### Selection among crystals that contain copper by Young's modulus

From a set of 14 crystals that contain copper, a crystal with a Young's modulus of 146 GPa is sought, with a tolerance of 4 GPa. The Young's modulus is computed for one candidate at a time using EAM in LAMMPS 22 Jul 2025.

The following table gives the volume per atom of each candidate, taken from previous calculations.

```json
[
  {"candidate": "CuPd3 (Pmmm)", "volume per atom (Å³)": 14.13},
  {"candidate": "Co4NiCu2Pt (P2/m)", "volume per atom (Å³)": 11.55},
  {"candidate": "Co2NiCu4Pt (P4mm)", "volume per atom (Å³)": 11.81},
  {"candidate": "AlCuPt6 (P4/mmm)", "volume per atom (Å³)": 14.46},
  {"candidate": "CuPt2W (P4/mmm)", "volume per atom (Å³)": 14.73},
  {"candidate": "CoCu (P-3m1)", "volume per atom (Å³)": 11.52},
  {"candidate": "CoCu2 (C2/m)", "volume per atom (Å³)": 11.58},
  {"candidate": "Co2CuAg (R3m)", "volume per atom (Å³)": 13.09},
  {"candidate": "Al2CuAg2 (C2/m)", "volume per atom (Å³)": 15.94},
  {"candidate": "Ti4CoNiCu2 (P4mm)", "volume per atom (Å³)": 14.53},
  {"candidate": "Co3Ni4Cu (P4mm)", "volume per atom (Å³)": 11.10},
  {"candidate": "Ni3CuPt2 (P2/m)", "volume per atom (Å³)": 11.94},
  {"candidate": "Ti7CoCu8 (Pmm2)", "volume per atom (Å³)": 14.45},
  {"candidate": "CuAgPt2 (P4/mmm)", "volume per atom (Å³)": 14.17}
]
```

Earlier results for crystals that contain copper show that those with a larger volume per atom mostly have a lower Young's modulus. This relation is used to guide the choice of candidates.

For Al2CuAg2, the first crystal considered, the calculation gives 101 GPa. This is too low, so a crystal with a smaller volume per atom is chosen next: CuPd3, with a volume per atom of 14.13 Å³. It gives 134 GPa. Fitting a straight line to the last two points gives a volume per atom of roughly 13.47 Å³ for the target. Among the candidates left, Co2CuAg, with 13.09 Å³, is closest. Its result is 114 GPa. The outcome for Co2CuAg runs against the rule of thumb, as it moves away from the target. The volume per atom is therefore not a complete guide, and further candidates are considered. Being below the target, this result points to a crystal with a smaller volume per atom. CoCu2, whose volume per atom is 11.58 Å³, gives 151 GPa. From the last two results, a linear estimate indicates a volume per atom of approximately 11.78 Å³. The next candidate is therefore Co2NiCu4Pt (11.81 Å³), with the result 145 GPa. With this result the search is complete after five runs. The crystal matches 146 GPa within the tolerance.